Here is a search problem. Which of these 12 crystals of space group Cm has an effective electron mass of 0.35 mₑ to within 0.02 mₑ? We answer it with SIESTA at the LDA level, one candidate after another.

For each candidate, the band gap is known from earlier calculations and is shown in the table.

| candidate | band gap (eV) |
|---|---|
| Na2MgSnSe3S | 0.81 |
| Sc2InBiO6 | 2.10 |
| HfSi3Ge2N8 | 1.38 |
| Al2PN | 0.51 |
| Mg4TeSe2S | 1.99 |
| LiSiGeN3 | 3.84 |
| ScAl2GaN4 | 3.26 |
| Y3Sc2In3N8 | 1.05 |
| Al2Ga2InAs5 | 0.79 |
| GaInSeS | 0.87 |
| Al3GaSb3As | 0.47 |
| Ga3Se2S | 0.94 |

This trend holds for crystals of space group Cm in earlier results: a larger band gap mostly comes with a larger effective electron mass. It helps us decide which candidate to try.

As a first try we take HfSi3Ge2N8. The calculated effective electron mass is 0.39 mₑ. That's above the target. Next is Y3Sc2In3N8, whose band gap is smaller at 1.05 eV, and it gives 0.36 mₑ. The result is close enough, so the search can stop here with this crystal.